### Finding a crystal with the wanted band gap among crystals that contain gallium

Goal: find which of 11 crystals that contain gallium comes to a band gap of 1.425 eV, within 0.080 eV. I ran LDA in VASP 6.6.1, one candidate after another. Structure relaxation was done earlier with PBE, and I kept those structures here.

For each candidate the mean atomic mass is already known and given here.

\begin{tabular}{lrr}
\hline
candidate & structure & mean atomic mass (u) \\
\hline
ScAlGa2In4N8 & C2 & 49 \\
Ga2Se3 & Cc & 75 \\
Al3GaS6 & R3 & 34 \\
AlGa5P6 & R3 & 47 \\
MnGaGe & P4/nmm & 66 \\
AlGa5N6 & R3 & 38 \\
AlGa4P5 & I-4m2 & 46 \\
GaNi3N & Pm-3m & 52 \\
Lu2Ga3In3 & Pmm2 & 113 \\
GaPO4 & P3\_121 & 27 \\
Y6GaInN8 & C2/m & 52 \\
\hline
\end{tabular}

I chose the next candidate using a trend from earlier results for crystals that contain gallium: where the mean atomic mass is higher, the band gap is mostly smaller.

For MnGaGe, the first one I calculated, the band gap is 0.000 eV. Below the target, so I went to a lower mean atomic mass. AlGa5N6 (38 u) gives 2.096 eV. The linear estimate from the last two points gives a mean atomic mass of about 47 u. Of the remaining crystals, AlGa5P6 comes closest at 47 u, with 1.239 eV. By a straight line through the two latest results, the target lies near a mean atomic mass of 45 u. So next is AlGa4P5, at 46 u: 1.471 eV. That is close enough to 1.425 eV, so the search ends with this crystal.